The question is which biaxial strain in the (0001) plane brings the density of ZrS2 (CdI2 type) to 4.31 g/cm³, within 0.02 g/cm³. Calculations with LDA in SIESTA answer it. The available settings are -4.5, -3, -1.5 and 0 %. No others can be run.

First setting: −1.5 %. Result: 4.20 g/cm³.

So far the result is too low. Since stretching a crystal usually lowers its density, the next setting is −3 %. It gave 4.31 g/cm³. This is within the tolerance. The search ends.